Candidates: 12 films with (001) faces. Wanted: an ionisation energy of 8.23 eV, allowing 0.20 eV. Each is calculated in turn with r2SCAN in VASP 6.6.1. Before these runs the structures were relaxed with a different method, PBEsol. The candidates and their band gaps, known from earlier runs:

```
candidate        crystal structure                     film  band gap (eV)
MnWO4(001)                    P2/c                    7.5 Å            1.3
Ba2Ca3Cl10(001)                  –  10 Å, Ba at the surface            4.9
TaNO(001)                     C2/m                   12.8 Å            2.0
Mg3Zn2O5(001)                 Immm                   22.5 Å            1.9
KF(001)                  rock salt                    5.3 Å            5.9
BaH2(001)                     Pnma                   11.6 Å            3.0
TiGeO4(001)                P-42_1m                    5.9 Å            3.3
TiO2(001)                   P2_1/c                   12.3 Å            3.1
AlGaInN3(001)                 P2_1                    9.8 Å            2.0
MgF2(001)                   rutile                   13.7 Å            7.0
Rb2CaH3Br(001)                   –  15 Å, Br at the surface            4.1
CdSb(001)                     Pbca                   17.1 Å            0.7
```

Within films with (001) faces, earlier results suggest that a larger band gap mostly means a higher ionisation energy. Candidates picked with that in mind. Began with Ba2Ca3Cl10(001) and got 5.64 eV. Going to a larger band gap because the value is too low: MgF2(001), band gap 7.0 eV, result 8.27 eV. This crystal meets the target of 8.23 eV. Search ended after two runs.